The question here is at which biaxial strain in the (0001) plane the mean nearest-neighbour distance of MgZnO2 (P3m1) reaches 1.994 Å, within 0.001 Å, and we answer it with PET-OMat-S+D3(BJ) calculations in UPET. What we have to work with is a fixed set of settings, namely 0, +0.8, +1.6 and +2.4 %.

First we try 0 %. That gives 1.981 Å. What we have so far is too low. Physics helps here: stretching a crystal usually moves its atoms apart. Following that, the next setting is +1.6 %, and it gives 1.993 Å. That is close enough, and with two runs made the search is finished.